**Matching a target band gap within crystals of three elements**

Among 15 crystals of three elements, I look for one whose band gap is 2.80 eV within 0.20 eV. Each candidate gets its own GLLB-SC calculation in GPAW 26.7.0. I took the structures from an earlier relaxation with r2SCAN. The table below lists the mean atomic mass of each candidate, which is already known.

| candidate | mean atomic mass (u) |
|---|---|
| HfZnN2 (R-3m) | 67.97 |
| Ba2PbO4 (I4/mmm) | 77.98 |
| Al2InP3 (P3m1) | 43.62 |
| Ba2AuSb (Heusler) | 148.35 |
| Al2InN3 (Cmc2_1) | 35.13 |
| Mg2SeS (I-42d) | 39.91 |
| AlGaO3 (R3c) | 28.94 |
| K3ScCl6 (Fm-3m) | 37.50 |
| Nb2SnO6 (P-3m1) | 44.50 |
| CuSi2N3 (Cmc2_1) | 26.96 |
| Y2C3N6 (C2/m) | 27.08 |
| ZnBeTe2 (P3m1) | 82.40 |
| MgZnTe2 (P3m1) | 86.22 |
| ZnGa2S4 (I-4) | 47.58 |
| Pb4TeSe3 (Pm-3m) | 149.16 |

Earlier results for crystals of three elements show that those with a higher mean atomic mass mostly have a smaller value of band gap. I use this to choose the next candidate.

My first run is for ZnGa2S4, and the result is 3.99 eV. Too high, so I move to a higher mean atomic mass and pick Ba2PbO4 (77.98 u). The result is 2.69 eV. The result lies within the tolerance, so this crystal is the one sought.